The task is to find the biaxial strain in the (001) plane at which Si2Ge3Sn (Imm2) has a volume per atom of 23.968 Å³, within 0.070 Å³, using PBE in GPAW. The choice is limited to -2.4, -1.2, 0, +1.2 and +2.4 %, since runs are possible only there.

The first run, at +1.2 %, gives 24.718 Å³. So far the result is too high, and stretching a crystal usually gives it more volume. The search therefore continues with 0 %, giving 24.354 Å³.

Through the last two results, a straight line meets the target at about -1.3 %, so the next run is at -1.2 %. It gives 23.986 Å³. That is close enough to 23.968 Å³. The search needed three runs in all.